I want the share of Y replaced by Lu that brings the longitudinal speed of sound of YN (rock salt) to 5.602 km/s, within 0.090 km/s, and I find it through PBE calculations in VASP. Calculations can be run at 0, 25, 50 and 100 %, but not at values in between or beyond these.

Starting at 25 %, I get 6.808 km/s. The value is above the target. With a single run I cannot tell which direction lowers it, so I try 0 % next and get 7.440 km/s. From the last two runs, a linear estimate gives roughly 73 %. I use 50 %, as close as the settings allow, and get 6.328 km/s. A linear estimate from the last two runs puts the target near 83 %, so I run at 100 %, the closest setting available. It gives 5.656 km/s. That is within the tolerance, so the search stops here.

Below is the full list of runs described above, from first to last.

```json
[
  {"share replaced (%)": 25, "longitudinal speed of sound (km/s)": 6.808},
  {"share replaced (%)": 0, "longitudinal speed of sound (km/s)": 7.440},
  {"share replaced (%)": 50, "longitudinal speed of sound (km/s)": 6.328},
  {"share replaced (%)": 100, "longitudinal speed of sound (km/s)": 5.656}
]
```